Matching a wanted minimum direct gap within crystals that contain selenium

Which of 9 crystals that contain selenium has a minimum direct gap of 2.55 eV, within 0.08 eV? The minimum direct gap is calculated with r2SCAN in GPAW 26.7.0, one candidate at a time. These calculations start from structures relaxed beforehand with PBEsol. For all candidates, the mean atomic mass is known in advance. It is given below.

| candidate | mean atomic mass (u) |
|---|---|
| CdSe (NiAs type) | 95.7 |
| CdPbSe2 (R-3m) | 119.4 |
| Sc2SeO2 (I4/mmm) | 40.2 |
| Pb3Se2S (P-3m1) | 135.3 |
| BeCd3Se2S2 (P3m1) | 71.0 |
| Y2ZnSe4 (spinel) | 79.9 |
| AlCuSe2 (I-42d) | 62.1 |
| Pb3SeS2 (P-3m1) | 127.4 |
| Ga4SeS3 (Pm) | 56.8 |

Among crystals that contain selenium, earlier results link a higher mean atomic mass to a smaller minimum direct gap in most cases. This guides the search. AlCuSe2 is calculated first. It gives 1.51 eV. This is too low. So a crystal with a lower mean atomic mass is next: Sc2SeO2, with a mean atomic mass of 40.2 u. It gives 2.53 eV. This crystal meets the target of 2.55 eV. No more candidates need testing.